Calculations with PET-OMAD-S in UPET 0.3.1 locate the share of Se replaced by S at which the mean nearest-neighbour distance of Ga2CuPSe2 (I-4m2) comes to 2.3608 Å, accepting a deviation of 0.0030 Å. We compute this quantity only at 0, 25, 50, 75 and 100 %.

We start at 50 % and obtain 2.3133 Å. This lies below the target, and one point cannot show how the value changes, so a second run follows at 0 %. It gives 2.3617 Å. This run satisfies the tolerance and completes the search.